Using VASP 6.6.1 with PBEsol, we calculate the formation energy of 12 crystals that contain platinum one by one until one comes to -0.17 eV/atom, within 0.03 eV/atom.

Earlier calculations already provide the volume per atom for every candidate, listed here.

| candidate | structure | volume per atom (Å³) |
|---|---|---|
| MgTaPt2 | P4/mmm | 15.650 |
| NiPtIr6 | P-6m2 | 13.883 |
| TiAl2Pt | Pmn2_1 | 14.998 |
| MnNi5PtRu | Immm | 11.751 |
| Zn3Pt3Sn2 | Pm | 16.890 |
| FeNi9Pt2 | P4/mmm | 11.313 |
| Cu2AgPt | P2/m | 13.768 |
| PtReTe2S2 | Imm2 | 23.082 |
| MnFe2Pd4Pt5 | Pmm2 | 14.250 |
| GaPt | P2_13 | 14.738 |
| BaPtBi | P2_13 | 31.575 |
| FeCoPt | Imm2 | 12.427 |

Candidates are chosen using a trend seen in earlier results for crystals that contain platinum. Those with a larger volume per atom mostly show a lower formation energy.

The first candidate is MnNi5PtRu, and its formation energy comes out as 0.00 eV/atom. The result exceeds the target. We move to a larger volume per atom and take GaPt (14.738 Å³), which yields -0.66 eV/atom. From the last two results, a linear estimate points to a volume per atom of roughly 12.520 Å³. Among those left, FeCoPt is closest with 12.427 Å³. It returns -0.07 eV/atom. A straight line through the last two results puts the target at a volume per atom of about 12.819 Å³. Of the remaining candidates, Cu2AgPt comes nearest (13.768 Å³), and it gives 0.00 eV/atom. Cu2AgPt did not follow the expected trend: its result lies further from the target. Other factors besides the volume per atom matter, and the search continues. To bring the value down, the next candidate has a larger volume per atom. This is MnFe2Pd4Pt5 at 14.250 Å³, giving -0.19 eV/atom. This is within the tolerance, so this crystal is the one sought.